## Determination of the biaxial strain in the (0001) plane at which Pb3TeSe2 (P-3m1) attains a prescribed density

This problem asks for the biaxial strain in the (0001) plane that brings the density of Pb3TeSe2 (P-3m1) to 8.13 g/cm³, within 0.01 g/cm³. Each run is a PBEsol calculation in CP2K. Runs are possible at -1.5, -0.75, 0, +0.75 and +1.5 %, and at no intermediate or other setting.

The first run, at 0 %, gives 8.02 g/cm³. The current value is too low. It is known that stretching a crystal usually lowers its density, so the search continues with -0.75 %, which yields 8.07 g/cm³.

The straight line through the two most recent results meets the target at roughly -1.65 %. At -1.5 %, the nearest setting available, the result is 8.13 g/cm³. This result is acceptable within the tolerance, which ends the search.